Which strain along [0001] under uniaxial stress gives PtTe2 (CdI2 type) a volume per atom of 25.26 Å³, to a tolerance of 0.03 Å³? Runs with r2SCAN+rVV10 in VASP settle the question. The settings open to calculation are restricted to 0, +1, +2 and +3 %.

The search begins at +3 %, which gives 25.61 Å³.

The value so far is too high. Since stretching a crystal usually gives it more volume, the next setting is +1 %, which gives 25.25 Å³.

That result lies within the tolerance, and the search is complete.